**Determination of the strain along [001] under uniaxial stress that yields a prescribed volume per atom in NiPdGe2 (Pmn2_1)**

A sequence of runs with PBEsol in VASP 6.6.1 is carried out to identify the strain along [001] under uniaxial stress at which the volume per atom of NiPdGe2 (Pmn2_1) equals 14.60 Å³ within 0.01 Å³. The settings considered here are restricted to -1, 0, +1 and +2 %.

A first calculation at 0 % gives 14.56 Å³. It is known that stretching a crystal usually gives it more volume. With the current value too low, the calculation was therefore repeated at +2 %, which yielded 14.64 Å³. From a straight line through the two most recent results, the target is expected at about +1.0 %. The run is made at +1 %, the nearest available setting, and gives 14.60 Å³. The result is therefore sufficiently close to the target of 14.60 Å³, and no further runs were needed.